Biaxial strain in the (100) plane needed for a given strain normal to the plane in TiWMo2Te2Se6 (Cm)

For TiWMo2Te2Se6 (Cm), the aim is to locate the biaxial strain in the (100) plane at which the strain normal to the plane equals -0.24 % within 0.05 %. The runs below were done with PBE+D3(BJ) in VASP. For this question the available runs cover -1, -0.5, +0.5 and +1 % only.

At -0.5 %, the starting point, the calculation yields 0.24 %.

The value so far is too high, and since a crystal that is stretched in a plane usually gets thinner across it, the next setting to try is +1 %, which gives -0.46 %.

A straight line through the last two runs reaches the target at about +0.53 %. The nearest available setting is +0.5 %, which gives -0.23 %.

This result lies within the tolerance, and the search ends.